The strain along [0001] under uniaxial stress at which GaCuO2 (P6_3/mmc) reaches a chosen minimum direct gap

The task is to find the strain along [0001] under uniaxial stress at which the minimum direct gap of GaCuO2 (P6_3/mmc) reaches 1.58 eV, within 0.01 eV. We answer it with PBEsol calculations in VASP 6.6.1. Here the available settings are -1, 0, +1 and +2 %, and results exist for no others.

The first run, at 0 %, gives 1.65 eV. That lies above the target. To learn which way to move, we add a run at +2 %, which gives 1.50 eV.

Drawing a straight line through the last two results, we expect the target near +0.9 %. We therefore run at +1 %, the closest available setting, and obtain 1.58 eV. Since this lies within the tolerance of the target value, we stop here, having made three runs in total.